The biaxial strain in the (001) plane at which the mean nearest-neighbour distance of TiVO4 (I-4m2) equals 1.9032 Å within 0.0006 Å is sought. Calculations are carried out with LDA in VASP. Only the settings -1.5, -0.75, 0, +0.75 and +1.5 % are available for runs.

The search is started at 0 %, where 1.8951 Å is found. The value obtained so far is too low. Since stretching a crystal usually moves its atoms apart, the next run is made with +0.75 %, which gives 1.9012 Å.

To continue the change that moved the value toward the target, the next run is placed at +1.5 %. The result is 1.9044 Å. Neither +0.75 % nor +1.5 % gives a result within the tolerance, although the target of 1.9032 Å lies between their results and no setting exists between them. The nearest result is 1.9044 Å, obtained for +1.5 %. By straight-line interpolation, the target would be reached at about +1.22 %.